For CaO (rock salt), I look for the share of Ca replaced by Zn at which the band gap comes to 2.16 eV, within 0.50 eV, using PBEsol in Quantum ESPRESSO 7.5. The available runs cover 0, 25, 50 and 75 %, with nothing in between.

The first run, at 0 %, gives 3.55 eV.
The first run was made at an extreme of the available settings, and the value obtained was too high. Only the settings on one side therefore remain, and 25 % is taken next. It gives 1.17 eV.
Although 2.16 eV falls between the results for the neighbouring settings 0 % and 25 %, neither of them comes within the tolerance, so the search ends without a match. Of the two, 25 % comes closest with 1.17 eV, and interpolating linearly between them puts the target near 15 %.